**Finding a crystal with a chosen Debye temperature among crystals of space group P3m1**

Our search covers 14 crystals of space group P3m1. The target is a Debye temperature of 173.56 K with a tolerance of 20.00 K. Each step is one calculation with PBEsol in the unnamed code. We start from values found in earlier calculations. The following table gives the mean nearest-neighbour distance for each candidate.

```
candidate    mean nearest-neighbour distance (Å)
ZrMoN                                     2.1469
AlCuIr2                                   2.5789
Zn5CdO6                                   1.9788
TaNb2CN2                                  2.2135
Nb2WCN2                                   2.1875
Ga3InN4                                   1.9627
MgCd5Te4Se2                               2.7247
Al2InSbAs2                                2.5441
AlNiCu                                    2.4589
InAu2SnSb                                 2.7996
AlGa3In2P6                                2.3835
TiZnN2                                    1.9709
Cu2RhIr                                   2.5682
MnFeNi                                    2.3684
```

Earlier results for crystals of space group P3m1 show that those with a larger mean nearest-neighbour distance mostly have a lower Debye temperature. We use this to guide the choice. The search opens with Al2InSbAs2, whose Debye temperature turns out to be 276.35 K. The value is above the target. We therefore choose MgCd5Te4Se2, which has a larger mean nearest-neighbour distance of 2.7247 Å, and obtain 165.26 K. That value is near enough to the target, and we stop here with this crystal.